# Screening crystals of space group P6/mmm for a target density

Which of 14 crystals of space group P6/mmm has a density of 4.8 g/cm³, within 0.4 g/cm³? To find out, the density is calculated with r2SCAN in VASP, one candidate at a time.

The following table lists the known mean atomic mass of each candidate.

```
candidate	mean atomic mass (u)
La2O3	65
LaRu3Si2	83
Ga	70
S	32
TaAs	128
Ta2W	182
Ti	48
Hf2Si	128
CaB2	21
Ca2F	33
Cs	133
Sb	122
As2Se	76
Cd2Ru	109
```

The search is guided by earlier results for crystals of space group P6/mmm, in which a higher mean atomic mass usually came with a higher density.

Calculated first, Sb yields a density of 7.1 g/cm³. The value is above the target, so the next choice is Cd2Ru, with a lower mean atomic mass of 109 u, and it gives 10.3 g/cm³. The value for Cd2Ru moves the wrong way, showing that more than mean atomic mass matters. The search carries on. Since the result is too high, the search turns to Ti, whose mean atomic mass is lower at 48 u. Its result is 4.6 g/cm³. The value lies within the tolerance, which makes this crystal the answer to the search.